# Tuning the volume per atom of Ti2Al3Cu (Cm) by biaxial strain in the (010) plane

Using PBE in VASP, we look for the biaxial strain in the (010) plane at which the volume per atom of Ti2Al3Cu (Cm) comes to 15.590 Å³, with a tolerance of 0.020 Å³. The calculations are possible at -1.5, -0.75, 0, +0.75 and +1.5 % and at no other setting.

We begin with a run at 0 %, which gives 15.377 Å³. So far the result is too low. We know that stretching a crystal usually gives it more volume. This points to +1.5 %, which yields 15.579 Å³. This meets the target of 15.590 Å³ within the tolerance, and the search finishes after two runs.